**Crystals that contain indium with a target maximum zone-centre phonon frequency without LO shift: a computational search**

To identify which of 12 crystals that contain indium has a maximum zone-centre phonon frequency without LO shift of 305.1 cm⁻¹ within 20.0 cm⁻¹, we compute the maximum zone-centre phonon frequency without LO shift of individual candidates sequentially with PET-OMat-S in UPET 0.3.1. Earlier calculations provide the mean nearest-neighbour distance for every candidate, as summarised in the following table.

```
candidate,structure,mean nearest-neighbour distance (Å)
In4Sb2PN,Pmm2,2.571
Nb15In,Pm-3m,2.851
Ga3In3As2N4,Cm,2.122
Ga3In4P7,R3m,2.459
In4NiCu,P4/mmm,2.710
InCuPd2,P3m1,2.687
MnIn2FeO6,P-6m2,2.027
InNiCuPd,F-43m,2.669
Y2Sc2InN5,C2/m,2.306
Ga2In2SbP3,Amm2,2.498
TiIn2CoN4,P-6m2,2.051
InNi2BiSb2,R3m,2.703
```

Among crystals that contain indium, previous calculations indicate that a larger mean nearest-neighbour distance generally accompanies a lower maximum zone-centre phonon frequency without LO shift, and the selection is made accordingly.

1. The initial candidate, In4NiCu, returns a maximum zone-centre phonon frequency without LO shift of 175.1 cm⁻¹.
2. This result is too low, so a crystal with a smaller mean nearest-neighbour distance is chosen next: Ga2In2SbP3, with a mean nearest-neighbour distance of 2.498 Å. It gives 313.0 cm⁻¹.

Accordingly, this is the crystal in question, and the search ends here.